This memo records a search for the share of Zr replaced by Sn at which Zr3HfO8 (C2/m) has a volume per atom of 12.835 Å³, within 0.030 Å³, using SevenNet-l3i5 in SevenNet 0.13.0. The set of permitted settings is 0, 33.3, 66.7 and 100 %. Runs outside this set are not possible.

The search starts at 33.3 %, which gives 13.005 Å³.

Since the result exceeds the target and a single point gives no direction, a probe at 0 % follows. It returns 13.179 Å³.

The last two runs, joined by a straight line, give an estimate of about 66 %. The next run is at 66.7 %, the nearest setting available, and gives 12.830 Å³.

The result meets the target of 12.835 Å³ within tolerance. The search ends after three runs.